We want to find the biaxial strain in the (001) plane at which AlInAs2 (P-4m2) has a band gap of 1.376 eV, give or take 0.005 eV. To find it, we run HSE06@PBE calculations in GPAW 26.7.0. The crystal structures had been relaxed beforehand with PBEsol. The available settings are limited to -1, 0, +1 and +2 %.

The first run, at 0 %, gives 1.410 eV.

Too high so far. To see which way the value moves, we make a second run at +2 %, which gives 1.339 eV.

Drawing a straight line through the last two results, we expect the target near +1.0 %. We take the closest available setting, +1 %, and get 1.376 eV.

The result is close enough to the target, so we are done after three runs.

Here is a summary of all the runs above, kept in the order in which they were carried out.

| strain (%) | band gap (eV) |
|---|---|
| 0 | 1.410 |
| 2 | 1.339 |
| 1 | 1.376 |